### Tuning the change in volume per atom of AlGaCO (P3m1) by pressure

The question is which pressure gives AlGaCO (P3m1) a change in volume per atom of -11.5 %, allowing a deviation of 0.4 %. I answer it with SIESTA, at the RPBE level. I can only run calculations at the following settings: 5, 10, 15 and 20 GPa.

A first calculation at 15 GPa yields -9.4 %. This lies too high, but from one point I cannot tell which way the setting should move. A second run at 10 GPa gives -6.7 %. On a straight line through the last two runs the target lies at about 18.9 GPa, so I go to 20 GPa, the nearest setting on offer. It gives -11.7 %. With -11.7 % at 20 GPa, the target of -11.5 % is met. The search took three runs.